At which pressure does the band gap of SiC (wurtzite) come to 3.033 eV, within 0.005 eV? This is determined here with G0W0@PBE calculations carried out in VASP 6.6.1. The geometries were taken from an earlier relaxation with PBEsol. It should be kept in mind that the runs are restricted to the settings 0, 5, 10 and 20 GPa.

The first calculation, at 0 GPa, gives 3.132 eV. The search began at one of the two extreme settings, and the value obtained there was too high. This leaves only the settings on a single side as options, and 5 GPa was run next. It gave 3.105 eV.

Drawing a straight line through the last two runs places the target near 18.3 GPa. The closest setting that can be used is 20 GPa, and there the result is 3.031 eV. This result lies close enough to the target, so no further runs are needed.